## Search among crystals of four elements for a target minimum direct gap

The aim is to find, among 12 crystals of four elements, one with a minimum direct gap of 2.31 eV, within 0.07 eV. Candidates are calculated one at a time with PBEsol in the unnamed plane-wave code.

Each candidate's mean atomic mass is known beforehand and shown in the table below.

```
candidate     structure  mean atomic mass (u)
Ba8P4H2O         I4/mmm                  82.7
Na4TiP2O9          Cmme                  21.6
Ba3Ti2SnO9         Cmmm                  51.4
Mg2ZnCdO4          C2/m                  36.3
Zn2CdTe2Se           Cm                  96.2
MgZn5Se2S4         P3m1                  53.1
ScGa2InN4          P3m1                  44.4
KLaTi2O6          I-42m                  37.0
ScAl2InO6        P2_1/c                  31.0
MgCd5SeS5          P31m                  68.8
Mg2TiSnO6          Pmm2                  31.1
Zn2Hg3Pb3Se8       Cmm2                 124.1
```

Earlier results for crystals of four elements show that those with a higher mean atomic mass mostly have a smaller minimum direct gap, and this guides the choice. The first candidate is MgCd5SeS5, with a minimum direct gap of 1.29 eV. ScAl2InO6 follows, as its mean atomic mass of 31.0 u is lower and the last result was too low. The result is 2.56 eV. From a linear estimate through the last two results, the target lies near a mean atomic mass of 38.4 u. The closest remaining candidate is KLaTi2O6, at 37.0 u, giving 1.98 eV. Since the result is too low, Mg2TiSnO6 is chosen for its lower mean atomic mass (31.1 u). It gives 2.34 eV. The search is complete, since this crystal's result is within the tolerance.